We look for the biaxial strain in the (0001) plane that brings the mean nearest-neighbour distance of GaAlAs2 (P3m1) to 2.4804 Å, with a tolerance of 0.0020 Å. The calculations use PBE as implemented in SIESTA. The calculations are limited to a fixed set of settings, namely -2.4, -1.6, -0.8 and 0 %.

Our first run is at 0 % and gives 2.4937 Å. So far the value is too high. Since stretching a crystal usually moves its atoms apart, the next run moves to the side that this points to, with -1.6 %, and gives 2.4680 Å. A linear estimate from the last two results puts the target near -0.83 %. We therefore run at -0.8 %, the closest available setting, and obtain 2.4806 Å. This meets the tolerance, and the search ends here, having taken three runs in total.